### Search of crystals that contain aluminium for a crystal of given formation energy

The aim is to find, among 11 crystals that contain aluminium, a crystal with a formation energy of -0.5218 eV/atom, to within 0.0600 eV/atom. Each candidate is calculated in turn with r2SCAN in VASP. Earlier calculations supply the following mean nearest-neighbour distances for the candidates.

| candidate | structure | mean nearest-neighbour distance (Å) |
|---|---|---|
| Al2SbP | R3m | 2.45 |
| YSc2AlN4 | Pmmm | 2.18 |
| ScAlGaInAs4 | Pm | 2.51 |
| Al3InP4 | P-4m2 | 2.40 |
| AlPb2BiO6 | Fm-3m | 2.11 |
| VAlO3 | cubic perovskite | 1.95 |
| AlGaIn2Sb3As | Cm | 2.61 |
| AlMo4C3 | P6_3/mmc | 2.21 |
| Ti3Al2Mo3C4 | P3m1 | 2.22 |
| Al5InAs6 | C222 | 2.47 |
| NbAlNi2 | Heusler | 2.57 |

Among crystals that contain aluminium, a larger mean nearest-neighbour distance has mostly gone with a higher formation energy in earlier results. This guides which candidate I try next. The search begins with Al5InAs6, with a formation energy of -0.5867 eV/atom. That is too low, so I turn to a crystal with a larger mean nearest-neighbour distance: ScAlGaInAs4, at 2.51 Å. It gives -0.5935 eV/atom. For ScAlGaInAs4, the value went the wrong way, which shows that the mean nearest-neighbour distance is only part of the picture. Since the value falls short, I move to a larger mean nearest-neighbour distance and choose NbAlNi2 (2.57 Å). The result is -0.4645 eV/atom. It matches the target of -0.5218 eV/atom, and I stop after three runs.